### Target defect formation energy among point defects in crystals that contain tantalum

We want to find, among 16 point defects in crystals that contain tantalum, one with a defect formation energy of 3.07 eV, give or take 0.20 eV. Candidates are calculated one after another with PBE in GPAW 26.7.0. We already have the maximum shifts of a host atom of all the candidates from earlier work:

```
candidate   crystal structure                                                      defect  max. shift of a host atom (Å)
HfTaC2                   R-3m                                Ta vacancy, cell of 31 atoms                           0.07
TaNb3C4                 P-6m2           Ta-on-Nb antisite (site 2 of 2), cell of 32 atoms                           0.01
TaSiAs                 P4/nmm                                Ta vacancy, cell of 23 atoms                           0.09
TaC               zinc blende                                 C vacancy, cell of 31 atoms                           0.08
Ta3NbC4                P4/mmm                  C vacancy (next to 6 Ta), cell of 31 atoms                           0.04
TaNbGa6                  C2/m  Ga vacancy (next to 8 Ga, 1 Nb and 3 Ta), cell of 23 atoms                           0.18
Ta10Si3Ge3               Fmm2        Ge vacancy (next to 1 Si and 8 Ta), cell of 31 atoms                           0.17
BaTaS3               P6_3/mmc                                 S vacancy, cell of 29 atoms                           0.20
TiTaRe2               Heusler                         Ti-on-Ta antisite, cell of 32 atoms                           0.02
TaNbC2                   R-3m                                 C vacancy, cell of 27 atoms                           0.11
Ta3NbO10                 Amm2                   O vacancy (site 4 of 6), cell of 27 atoms                           0.79
YTaO4                    P2/c                                 Y vacancy, cell of 23 atoms                           0.29
Ta2W2Si7Ge               Imm2                  Si vacancy (site 4 of 7), cell of 23 atoms                           0.10
TaNb2C3                I4/mmm         C vacancy (next to 2 Nb and 4 Ta), cell of 29 atoms                           0.09
TaVC2                  P4/mmm                                 V vacancy, cell of 31 atoms                           0.13
Ta2VC3                  P-3m1                          Ta-on-V antisite, cell of 24 atoms                           0.04
```

Earlier results for point defects in crystals that contain tantalum show that those with a larger maximum shift of a host atom mostly have a higher defect formation energy, which guides the choice. The search begins with the Ge vacancy in Ta10Si3Ge3, giving 1.86 eV. This is below the target, so we move to a crystal with a larger maximum shift of a host atom, namely the S vacancy in BaTaS3 (0.20 Å), which gives 2.94 eV. This is the crystal we were looking for, so the search ends here.